Of 8 crystals of space group P3m1, I want the one whose effective hole mass is 0.527 mₑ, within 0.020 mₑ. Calculations with PBE+D3(BJ) in VASP 6.6.1 are done for one candidate at a time.

The minimum direct gap of each candidate is known from earlier calculations and is listed below.

```
candidate    minimum direct gap (eV)
Al3Ga5Se6S2                    1.051
Zn3Te2Se                       0.641
W3MoTe2Se6                     1.148
In4SeS3                        0.668
Ca2I3Br                        4.201
HfSn2SeS5                      1.186
AlGa2InSe4                     0.865
Ga4Te3S                        0.498
```

For crystals of space group P3m1, earlier results suggest that a larger minimum direct gap mostly goes with a larger effective hole mass, and the choice of candidates follows this.

The first candidate is Zn3Te2Se, and its effective hole mass comes out as 0.192 mₑ.

That is too low, so the next candidate should have a larger minimum direct gap: HfSn2SeS5, with 1.186 eV. It gives 0.527 mₑ.

The search is complete after two runs, since this crystal is the one that was looked for.